## Locating the pressure at which AlBiO3 (R3c) attains a given minimum direct gap

The aim was to find the pressure for which AlBiO3 (R3c) has a minimum direct gap of 3.925 eV, to a tolerance of 0.010 eV. Calculations were carried out with HSE06 in VASP. All calculations were carried out on structures relaxed beforehand with PBEsol. Runs are available at 0, 2.5, 5 and 10 GPa and at no other settings.

The first calculation, at 0 GPa, gave 4.224 eV. An extreme setting was used for the first run, and its value exceeded the target. The remaining candidates therefore all lay to one side of it. Moving to 2.5 GPa gave 4.045 eV.

A straight line through the last two points reaches the target at about 4.2 GPa. The nearest available setting is 5 GPa, which gave 4.003 eV. The last two results, joined by a straight line, point to about 9.6 GPa. A calculation at the nearest available setting, 10 GPa, gave 3.925 eV. The result is within the tolerance, and no further runs were needed. In total the search took four runs.